Tuning the mean nearest-neighbour distance of TaCr5N6 (P-6m2) by pressure

We search for the pressure that brings the mean nearest-neighbour distance of TaCr5N6 (P-6m2) to 2.0171 Å. The tolerance is 0.0010 Å. All runs use PET-OMAD-S in UPET 0.3.1. The settings available for runs are 0, 3, 6 and 12 GPa, and no others.

The search begins with a run at 0 GPa, which gives 2.0292 Å. The current value is too high. The next setting follows from physics, because pressure usually brings the atoms closer together. We choose 3 GPa. It yields 2.0230 Å. A straight line through the two latest points suggests 5.9 GPa. Running at 6 GPa, as close as the settings allow, gives 2.0170 Å. This falls within the tolerance of the target value, 2.0171 Å. The search ends after three runs.